Using PET-OMat-S in UPET, the volume per atom of 10 crystals that contain gallium is calculated one candidate at a time until one lies within 0.600 Å³ of 12.110 Å³. The known mean atomic mass of the candidates is as follows.

```json
[
  {"candidate": "Al4GaBN6", "structure": "Cm", "mean atomic mass (u)": 22.7},
  {"candidate": "Al2GaInSbAs3", "structure": "Pm", "mean atomic mass (u)": 73.1},
  {"candidate": "Ga4As2PN", "structure": "Cm", "mean atomic mass (u)": 59.2},
  {"candidate": "AlGa3As2N2", "structure": "P3m1", "mean atomic mass (u)": 51.8},
  {"candidate": "Al2Ga3SbN6", "structure": "Cm", "mean atomic mass (u)": 39.1},
  {"candidate": "Al3GaB2P6", "structure": "P31m", "mean atomic mass (u)": 29.8},
  {"candidate": "AlGaInAs3", "structure": "Cc", "mean atomic mass (u)": 72.7},
  {"candidate": "NbGaCS", "structure": "R3m", "mean atomic mass (u)": 51.7},
  {"candidate": "ScGa2InO6", "structure": "R3", "mean atomic mass (u)": 39.5},
  {"candidate": "GaInP2", "structure": "Pmc2_1", "mean atomic mass (u)": 61.6}
]
```

For crystals that contain gallium, earlier results indicate that the volume per atom is mostly larger where the mean atomic mass is higher. The choice of candidates follows this.

We start with Ga4As2PN, which gives 19.558 Å³.

This lies above the target. With its lower mean atomic mass of 39.1 u, Al2Ga3SbN6 is calculated next and gives 12.314 Å³.

This result lies within the tolerance, so this crystal is the one looked for.